# Finding the pressure at which AlRu2Mo (Heusler) reaches a target density

Using VASP with PBEsol, we search for the pressure that gives AlRu2Mo (Heusler) a density of 10.04 g/cm³, accepting any result within 0.02 g/cm³ of this value. Only the settings 0, 3, 6 and 9 GPa are admissible in the runs, which means that the search proceeds over these values alone.

The search opens with a run at 0 GPa, which gives 9.72 g/cm³. As the current result is too low and pressure raises the density, the search continues on the side this indicates, with 6 GPa. That run gives 9.94 g/cm³. Fitting a straight line to the last two results suggests a setting of about 8.7 GPa. The run at 9 GPa, which is closest to this estimate, gives 10.04 g/cm³. This lies within the tolerance around the target of 10.04 g/cm³, so the search ends here after three runs.